The strain along [100] under uniaxial stress at which the density of AlGaIn4P6 (Pm) reaches 4.37 g/cm³, within 0.01 g/cm³, is sought by calculations with PET-MAD-S 1.6 in UPET. Runs are restricted to -3, -1.5, 0, +1.5 and +3 %.

The initial calculation is performed at 0 % and yields 4.31 g/cm³. Because stretching a crystal usually lowers its density, and the value so far is too low, the search was moved to -3 %. A value of 4.37 g/cm³ was found. This lies within the tolerance of the target, and the search is stopped here.